**Strain along [100] under uniaxial stress needed for the target band gap of HfMoO5 (Pm)**

We look for the strain along [100] under uniaxial stress at which HfMoO5 (Pm) has a band gap of 0.541 eV, within 0.030 eV. All runs use PBE in CP2K. The available settings are limited to -3, -1.5, 0, +1.5 and +3 %.

We start at +1.5 % and obtain 0.704 eV. The value is too high. With one run the direction is unknown, so we try −1.5 %, which gives 0.379 eV. By a straight line through the last two points, the target lies near 0.0 %. At 0 %, the closest available, the result is 0.542 eV. That lies within tolerance of the target of 0.541 eV. The search ends after three runs.

Each run from this report appears below in the sequence in which it was made.

```
strain (%)  band gap (eV)
1.5                 0.704
−1.5                0.379
0                   0.542
```